We look for a crystal among 9 indium-doped crystals that contain germanium with a change in volume per atom of 1.422 %, to within 0.200 %. Each candidate is calculated separately, using PBE in VASP.

For each candidate, the distance to the site's neighbours is already available from earlier calculations. The values are as follows.

```
candidate   crystal structure                      defect  mean distance to neighbours (Å)
SiGe                     Pmma  In-doped, cell of 32 atoms                             2.58
MgGeN2                   R-3m  In-doped, cell of 28 atoms                             2.28
Zn2GeSnO6                  R3  In-doped, cell of 40 atoms                             2.16
Si2Ge3Sn                 P3m1  In-doped, cell of 24 atoms                             2.61
Na2ZnGeO4                C2/m  In-doped, cell of 32 atoms                             2.20
Mg2GeSnO6                  R3  In-doped, cell of 40 atoms                             2.20
Si3Ge                     R-3  In-doped, cell of 32 atoms                             2.65
TiGeSn2Se8                P-4  In-doped, cell of 24 atoms                             2.63
Si3GeSn2N8                 C2  In-doped, cell of 28 atoms                             2.12
```

The search is guided by a trend seen in earlier results for indium-doped crystals that contain germanium. Those with a larger distance to the site's neighbours mostly have a smaller change in volume per atom. The first candidate is In-doped Si2Ge3Sn, and its change in volume per atom comes out as 2.064 %. Since the value is too high, we pick In-doped Si3Ge, whose distance to the site's neighbours is larger at 2.65 Å. The calculation gives 1.341 %. Its result is within the tolerance, so the search stops here with this crystal as the answer.